# Tuning the strain normal to the plane of Zn2SiGeN4 (Pc) by biaxial strain in the (010) plane

Calculations with PBEsol, carried out in VASP, are used to find the biaxial strain in the (010) plane at which Zn2SiGeN4 (Pc) has a strain normal to the plane of 1.0 %, to within 0.2 %. At settings other than -3, -1.5, +1.5 and +3 %, no runs could be done.

A first run is made at +1.5 %. It gives -0.9 %.
The current result is too low, and a crystal that is stretched in a plane usually gets thinner across it. This fixes the side on which the next setting is chosen. At -3 % the calculation gives 2.1 %.
A linear estimate from the last two results places the target near -1.3 %. The run is made at -1.5 %, the closest available setting, and yields 1.0 %.
The result therefore agrees with the target of 1.0 % within the tolerance, and no further run is needed.